The task: among 10 crystals of space group I4/mmm that contain tungsten, find one with a longitudinal speed of sound of 5.214 km/s, give or take 0.050 km/s. Each candidate is calculated separately with EAM, using LAMMPS.

The table below lists the volume per atom of each candidate, known from earlier calculations.

| candidate | volume per atom (Å³) |
|---|---|
| AgW4 | 16.387 |
| Ni8W | 11.248 |
| W4Mo3 | 15.895 |
| WMo8 | 15.683 |
| TaW5Mo2 | 16.077 |
| Ti2TaW5 | 16.460 |
| TiW2 | 16.354 |
| Ta8W | 17.716 |
| WMo2 | 15.800 |
| TaW2 | 16.441 |

Earlier results for crystals of space group I4/mmm that contain tungsten show that those with a larger volume per atom mostly have a lower longitudinal speed of sound. We use this to guide the choice.

First up is Ta8W, with a result of 4.202 km/s. This is too low, so a crystal with a smaller volume per atom is chosen next: WMo8, with a volume per atom of 15.683 Å³. It gives 6.296 km/s. A straight line through the last two results puts the target at a volume per atom of about 16.733 Å³. Of the remaining candidates, Ti2TaW5 comes nearest (16.460 Å³), and it gives 4.998 km/s. The last two results define a straight line that meets the target at a volume per atom of around 16.331 Å³. The nearest remaining crystal is TiW2 (16.354 Å³), which gives 5.146 km/s. Since the result is too low, TaW5Mo2 comes next. Its volume per atom of 16.077 Å³ is smaller. The calculation gives 5.242 km/s. That matches the target of 5.214 km/s, so the search ends with this crystal.